At which biaxial strain in the (001) plane does the band gap of Si3Ge (P-4m2) reach 0.596 eV, within 0.030 eV? Runs with HSE06 in PySCF 2.15.1 answer this. The calculations start from structures already relaxed with PBEsol. Runs are restricted to -4.5, -3, -1.5 and 0 %, and the search is confined to these settings.

The first run, at 0 %, gives 0.951 eV. The opening run, at the extreme setting, gave a value above the target. That leaves settings on a single side, and −1.5 % came next, with a result of 0.771 eV. A linear estimate puts the target at roughly −3.0 %, so the next run is at −3 %, the closest setting. It gives 0.576 eV. Since the result is within the tolerance, the search ends.